We want to find the pressure at which Al3Cu3Ag2 (C2/m) has a lattice parameter a of 9.2880 Å, within 0.0070 Å. To find it, we use calculations with r2SCAN, carried out in VASP. Calculations are available only at the following settings: 0, 2, 4 and 6 GPa.

At 0 GPa, the first calculation gives 9.3846 Å. The value so far is too high. Since pressure usually shortens the lattice parameters, the next setting should lie on the side this indicates, so we try 4 GPa. It gives 9.2875 Å. With this, the target of 9.2880 Å is met within the tolerance, and the search is complete.